Controlling the mean nearest-neighbour distance of NbN (NiAs type) with the biaxial strain in the (0001) plane: a worked exercise

The mean nearest-neighbour distance of NbN (NiAs type) depends on the biaxial strain in the (0001) plane. We look for the biaxial strain in the (0001) plane at which it equals 2.2143 Å, within 0.0020 Å. All runs use PBEsol in the unnamed code. Runs are possible only at the settings -2.4, -1.2, 0, +1.2 and +2.4 %.

A first calculation at +1.2 % yields 2.2045 Å.

The value so far is too low. We know that stretching a crystal usually moves its atoms apart. This tells us which side to search. The next setting is +2.4 %, and it gives 2.2151 Å.

The tolerance is met. The search took two runs.

For exactly 2.2143 Å, interpolation between the runs suggests about +2.31 %.